The question is which of 8 crystals of space group Pmmm has a volume per atom within 1.000 Å³ of 18.681 Å³. Calculations with PBE in the unnamed plane-wave code are made for one candidate after another.

The candidates and their known mean atomic masses are listed below.

| candidate | mean atomic mass (u) |
|---|---|
| CsBr | 106 |
| Ge5Sn | 80 |
| ZnCd5O6 | 60 |
| As2CO3 | 35 |
| SiB5 | 14 |
| NaInTe | 88 |
| ScBSbP3 | 45 |
| HfSi2B4 | 40 |

Earlier results for crystals of space group Pmmm point to a relation between mean atomic mass and volume per atom. A higher mean atomic mass mostly comes with a larger volume per atom. The search is guided by this relation.

The first candidate, SiB5, gives 9.754 Å³. Being below the target, this calls for a candidate with a higher mean atomic mass. As2CO3, at 35 u, gives 19.266 Å³. With this result, the target of 18.681 Å³ is met within the tolerance. The crystal sought has thus been found.